A series of PBEsol calculations with the unnamed code was used to identify the biaxial strain in the plane normal to [001] at which the band gap of CdGa2Te4 (I-4) comes to 0.94 eV, within 0.01 eV. Calculations are available only at the following settings: -3, -2.25, -1.5, -0.75 and 0 %.

At 0 %, the calculation gives 1.13 eV. Since the initial calculation was performed at the extreme setting and already exceeded the target, the search could continue in one direction only. The setting -1.5 % was examined next and yielded 1.02 eV. Drawing a straight line through the two most recent runs gives an estimate of about -2.59 %. The nearest setting available is -2.25 %, which yields 0.95 eV. This agrees with the target of 0.94 eV within the tolerance, and the search ends after three runs.

The calculations described above are listed in the following table in the order in which they were performed.

| strain (%) | band gap (eV) |
|---|---|
| 0 | 1.13 |
| -1.5 | 1.02 |
| -2.25 | 0.95 |